Objective: identify which of 11 crystals of space group I-4m2 that contain tellurium has a formation energy of -0.358 eV/atom, within 0.020 eV/atom. The formation energy is calculated with PBEsol in Quantum ESPRESSO 7.5, one candidate at a time.

For each candidate, volume per atom is already available from earlier calculations:

| candidate | volume per atom (Å³) |
|---|---|
| ZnCd2Te3 | 32.116 |
| Zn5TeSe4 | 23.365 |
| Cd5TeSe2S2 | 27.956 |
| Cd5TeSe4 | 29.396 |
| MgCd2Te3 | 34.026 |
| Bi2TeSe2 | 35.425 |
| MgZn4Te3Se2 | 26.423 |
| MgCd4Te3Se2 | 31.306 |
| Zn3Hg2Te5 | 30.558 |
| Hg5TeSe4 | 30.043 |
| Zn2HgTe2Se | 28.064 |

Among crystals of space group I-4m2 that contain tellurium, volume per atom and formation energy mostly rise together in earlier results: a larger volume per atom goes with a higher formation energy. The search uses this.

MgCd4Te3Se2 is calculated first. Its formation energy is -0.561 eV/atom. The last value is too low. Moving to a larger volume per atom, the next candidate is Bi2TeSe2, with 35.425 Å³. It gives -0.048 eV/atom. By a linear estimate from the last two results, the target lies at a volume per atom near 32.936 Å³. ZnCd2Te3, at 32.116 Å³, is the closest remaining candidate and gives -0.363 eV/atom. The target of -0.358 eV/atom is met by this crystal, and the search stops here.